### Searching crystals of four elements for a target effective hole mass

The question here is which of 12 crystals of four elements has an effective hole mass of 0.487 mₑ, within 0.070 mₑ. We calculate the effective hole mass one candidate at a time, with LDA in SIESTA. The table below lists the band gap of each candidate, taken from earlier calculations.

| candidate | band gap (eV) |
|---|---|
| AlGaIn3P5 (R3m) | 0.82 |
| SiGe2SnO8 (Cmmm) | 1.67 |
| Ga2Sb2As3P (Pm) | 0.61 |
| Cd4TeSeS2 (I-42m) | 0.69 |
| Zn4TeSe2S (Cm) | 1.08 |
| ScAlGaN3 (P3m1) | 1.24 |
| Hf2SiGeO8 (P-1) | 2.68 |
| GaAgSeS (Cc) | 0.68 |
| Mg2AlGa3O8 (R-3m) | 3.59 |
| Ti2BrN2Cl (R3m) | 0.56 |
| Zn3GaInO6 (R3m) | 1.25 |
| ScPbSe2I (I-4m2) | 0.77 |

Earlier results for crystals of four elements show that those with a larger band gap mostly have a larger effective hole mass. This guides which candidate to try next.

For Cd4TeSeS2, the first candidate, we get 0.187 mₑ. Below target. Going to a larger band gap, we calculate Zn4TeSe2S (1.08 eV) and get 0.246 mₑ. Going by a straight line through the last two points, the target should sit at a band gap of about 2.67 eV. The best match still available is Hf2SiGeO8, with 2.68 eV. Its result is 1.962 mₑ. A linear estimate from the last two results points to a band gap of roughly 1.30 eV. We take Zn3GaInO6, at 1.25 eV the nearest one left, and obtain 1.005 mₑ. We need to come down, so we try ScAlGaN3, whose band gap of 1.24 eV is smaller. The calculation gives 0.679 mₑ. This is where the search stops. Judging by the results and the guiding rule, a matching crystal would have a band gap somewhere between 1.08 eV and 1.24 eV. Among the candidates not yet tried, none lies there. The closest result so far is 0.679 mₑ, for ScAlGaN3.